Calculations with PET-OMat-S in UPET 0.3.1 are carried out at several values of the biaxial strain in its plane until the maximum zone-centre phonon frequency without LO shift of TaS2 (single layer) lies within 0.70 cm⁻¹ of 390.32 cm⁻¹. The settings open to calculation are restricted to 0, +1, +2 and +4 %.

The first calculation, at 0 %, yields 391.89 cm⁻¹.

At the extreme setting used first, the value was too high. This leaves only the settings on one side to be tried. The run at +2 % gives 387.08 cm⁻¹.

A straight line through the last two runs reaches the target at about +0.7 %. The nearest available setting, +1 %, gives 390.20 cm⁻¹.

The result meets the target within the tolerance, and the search stops here, after three runs.